A search among crystals of space group Imm2 for a chosen mean nearest-neighbour distance

In this section, 12 crystals of space group Imm2 were searched for one with a mean nearest-neighbour distance of 2.17 Å to within 0.03 Å. The runs were made one after another with r2SCAN in VASP.

The table below lists the mean atomic mass of the candidates, which was known before the search began.

\begin{tabular}{lr}
\hline
candidate & mean atomic mass (u) \\
\hline
GaIn4P5 & 68 \\
GeSb2Te2Se2 & 104 \\
WMoS3O & 65 \\
WMo3N2 & 83 \\
TaNbC2 & 74 \\
Ti2SeS & 52 \\
SrCaNb2O6 & 41 \\
NaTi2O4 & 26 \\
Al4GaSb5 & 79 \\
TaV3B4 & 47 \\
ScAl2GaO6 & 26 \\
Cu2SnTe3 & 105 \\
\hline
\end{tabular}

Previous results had indicated that, among crystals of space group Imm2, a higher mean atomic mass usually meant a larger mean nearest-neighbour distance, and candidates were chosen with this in view. For TaNbC2, the first candidate, the mean nearest-neighbour distance was 2.27 Å. The result exceeded the target, and a candidate with a lower mean atomic mass was chosen, WMoS3O at 65 u. This gave 2.18 Å. With this, the crystal in question had been found, and the search concluded.